A crystal with a chosen mean nearest-neighbour distance from among crystals of three elements

The task is to find one of 8 crystals of three elements whose mean nearest-neighbour distance is 1.857 Å, within 0.020 Å. The mean nearest-neighbour distance is obtained from calculations with vdW-DF3-opt2 in Quantum ESPRESSO 7.5, made for a single candidate at a time. The mean atomic mass is already known for every candidate and is listed in the table below.

| candidate | mean atomic mass (u) |
|---|---|
| Ga4SbP3 (P-43m) | 61.70 |
| HfMoSi (Fmmm) | 100.84 |
| PdPtSi (half-Heusler) | 109.86 |
| CuAuSn (I4/mmm) | 126.41 |
| Sr4CaO5 (I4/m) | 47.06 |
| GaCuS2 (I-42d) | 49.35 |
| MgMoO4 (I4_1/a) | 30.71 |
| Li2HfF6 (P-31m) | 34.04 |

For crystals of three elements, earlier results suggest a simple guide: a higher mean atomic mass usually comes with a larger mean nearest-neighbour distance. The choice of candidates follows this rule.

Taking GaCuS2 as the first candidate, we obtain a mean nearest-neighbour distance of 2.291 Å. To bring the result down, a crystal with a lower mean atomic mass is chosen, namely MgMoO4 at 30.71 u, and it yields 1.865 Å. This is the crystal that was sought, and the search ends here.